**Determination of the biaxial strain in the (0001) plane yielding a specified mean nearest-neighbour distance for HfNb4C5 (R-3m)**

Calculations with r2SCAN+rVV10 in VASP were used to find the biaxial strain in the (0001) plane at which HfNb4C5 (R-3m) attains a mean nearest-neighbour distance of 2.256 Å, within 0.002 Å. The settings available for the runs are limited to -1.2, 0, +1.2 and +2.4 %.

The first run, at 0 %, gave 2.243 Å. Because stretching a crystal usually moves its atoms apart, a value that is too low indicates on which side the next setting should lie. Accordingly, +2.4 % was tried, with a result of 2.268 Å.

By a linear estimate, the target is reached at about +1.2 %. The run at the nearest setting, +1.2 %, yielded 2.255 Å. As this falls within the tolerance, no further settings were examined.